## Screening of sheets that contain antimony for a target ionisation energy

Calculations with HSE06 in VASP are used to find, among 15 sheets that contain antimony, one with an ionisation energy of 6.59 eV within 0.09 eV. Each calculation treats a single candidate. Structural relaxation preceded the calculations and was carried out with PBE+D3(BJ).

Earlier calculations provide the band gap for all candidates. These values are collected below.

```
candidate,form,band gap (eV)
BiSb3Te6,2 layers,0.661
SbBr3,single layer,3.192
SbI3,single layer,2.774
Sb4Se3S3,single layer,1.070
MgSbSe3,2 layers,1.745
Sb2TeSeS,2 layers,0.655
Bi2Sb2Te3Se3,2 layers,0.630
BiSb3Te4Se2,single layer,1.068
BiSbI6,2 layers,2.837
Bi3SbTe3Se3,2 layers,0.689
Sb2Te2O,single layer,1.389
BiSb3Te5Se,single layer,1.036
Sb2Se3,4 layers,1.240
SbBrO,2 layers,2.403
Sb2S3,3 layers,0.731
```

The selection relies on a trend found earlier for sheets that contain antimony: a larger band gap mostly accompanies a higher ionisation energy.

1. Starting with Sb2Te2O, one obtains 4.98 eV.
2. This is too low, so a crystal with a larger band gap is taken next: SbBr3, with a band gap of 3.192 eV. It gives 7.24 eV.
3. A straight line through the last two results places the target at a band gap of about 2.673 eV. Of the remaining candidates, SbI3 comes nearest (2.774 eV), and it gives 6.55 eV.

Since this crystal matches the target of 6.59 eV, the search concludes with it.